Finding the pressure at which WSi2 (I4/mmm) reaches a target shortest interatomic distance

Calculations with LDA in the unnamed code are used to find the pressure at which the shortest interatomic distance of WSi2 (I4/mmm) equals 2.564 Å within 0.001 Å. Runs are restricted to -2, -1, 0, 0.9, 2.1, 4.5, 9, 15, 22.5 and 30 GPa, and the search is confined to these settings.

First, 0 GPa: the run gives 2.569 Å. It is known that pressure usually brings the atoms closer together. Because the current value is too high, the next run used 0.9 GPa and obtained 2.567 Å. The last two runs, joined by a straight line, point to about 2.25 GPa. At 2.1 GPa, the nearest available setting, the result is 2.565 Å. Since the result is within the tolerance, the search ends.